Aim of this experiment: find, among 8 crystals that contain oxygen, one with a density of 4.23 g/cm³ (tolerance 0.10 g/cm³). Method: MACE-MPA-0 in MACE, one candidate after the other. Each candidate is listed below with its mean atomic mass, which is known in advance.

```
candidate          mean atomic mass (u)
NbVO5 (Cm)                        31.98
Li2NiAuO4 (I-4m2)                 41.69
LaInO3 (R-3c)                     60.35
NbAlO4 (P-4m2)                    30.65
SrCaRuO4 (I4mm)                   41.82
Ga2PbO4 (Cc)                      58.66
La3TaO7 (Cmmm)                    64.52
In2SiGeO7 (Cm)                    40.21
```

Previous results for crystals that contain oxygen suggest a rule we can use here: a higher mean atomic mass mostly comes with a higher density. We pick candidates accordingly. We start with La3TaO7 and obtain a density of 6.89 g/cm³. That is too high, so a crystal with a lower mean atomic mass is next: NbVO5, with a mean atomic mass of 31.98 u. It gives 3.87 g/cm³. The last two results, on a straight line, point to a mean atomic mass of roughly 35.86 u. Among those left, In2SiGeO7 is closest (40.21 u). Result: 5.16 g/cm³. Here the search is closed with a negative result. The wanted crystal, aimed at 4.23 g/cm³, should have a mean atomic mass from 31.98 u to 40.21 u, judging by the guiding rule and the data at hand. No untried candidate has a mean atomic mass there. Of all three runs, the one closest to the goal gave 3.87 g/cm³ for NbVO5.